At which biaxial strain in the (001) plane does the band gap of GeSnO4 (Cmmm) come to 2.759 eV, give or take 0.030 eV? We answer this with GLLB-SC runs in GPAW. All geometries had been relaxed with PBEsol before this step. The available settings are limited to -2, -1, 0, +1 and +2 %, and the answer must be sought among these.

The first run, at 0 %, gives 2.882 eV. Too high so far. To see which direction helps, a second run at +2 %: 2.649 eV. Drawing a straight line through the last two points puts the target near +1.1 %. So next is +1 %: 2.758 eV. That matches 2.759 eV within the tolerance. Search finished.